**Finding a target effective electron mass among crystals that contain antimony**

Which of 13 crystals that contain antimony has an effective electron mass of 0.364 mₑ, within 0.020 mₑ? We calculate the effective electron mass with PBE+D3(BJ) in GPAW 26.7.0 with local orbitals, one candidate at a time.

From earlier calculations, each candidate has the following band gap:

```
candidate      structure  band gap (eV)
BiSbTeSe2            R3m          0.390
InBi2SbTeSe5          Cm          0.356
BiSbTeS2             R3m          0.881
Sb8SeS11              Pm          1.126
Sb2TeSeS             R3m          0.399
Sb4Se5S           Pmn2_1          0.824
NaSbI2Cl2           P3m1          1.242
CuSbP2Se6          P-31c          0.463
BiSbTe3           Pmc2_1          0.377
Sb8Se5S7              Pm          0.896
Sb2S3               Pnma          1.230
BiSbTeSeS            R3m          0.730
Bi2Sb2Te2Se3S         Pm          0.570
```

The choice follows a trend seen in earlier results for crystals that contain antimony. Those with a larger band gap mostly have a larger effective electron mass. First we calculate BiSbTeSe2, which gives an effective electron mass of 0.132 mₑ. The result falls short, so we pick BiSbTeSeS, whose band gap is larger at 0.730 eV. We obtain 0.151 mₑ. Too low. A larger band gap should help, so we try Sb8SeS11 (1.126 eV) and get 0.548 mₑ. Joining the last two results with a straight line, we expect the target near a band gap of 0.942 eV. The nearest candidate left is Sb8Se5S7, with 0.896 eV. It yields 0.355 mₑ. The result lies within the tolerance of the target, which makes this the crystal we seek.